## Adjusting the biaxial strain in the (10-10) plane to obtain a target band gap for Se (P3_221)

The question addressed here was at which biaxial strain in the (10-10) plane the band gap of Se (P3_221) would equal 0.55 eV to within 0.01 eV. It was answered with PBE+D3(BJ) calculations in GPAW 26.7.0. The grid of settings comprised -1.6, -0.8, 0, +0.8 and +1.6 % only.

At 0 %, the initial calculation yielded 0.42 eV. The value was too low. To establish which way to proceed, a second run was carried out at -1.6 %, with the result 0.55 eV. This lay close enough to the target of 0.55 eV, and the search stopped after two runs.